## Density of CaO (rock salt) versus pressure: search for a target value

Target: a density of 3.81 g/cm³ for CaO (rock salt), within 0.01 g/cm³. The pressure is varied, and each run is calculated with LDA in CP2K. Runs can be made at 0, 4, 8 and 12 GPa and at no other settings.

A first run at 0 GPa gives 3.52 g/cm³. The value so far is too low. Since pressure raises the density, the next setting is 4 GPa, which gives 3.62 g/cm³. Fitting a straight line to the last two runs puts the target near 11.6 GPa. At 12 GPa, the nearest available setting, the result is 3.81 g/cm³. The result meets the target of 3.81 g/cm³ within tolerance, so the search stops here, after three runs.

The runs, listed in the order in which they were made:

```
pressure (GPa)  density (g/cm³)
0                          3.52
4                          3.62
12                         3.81
```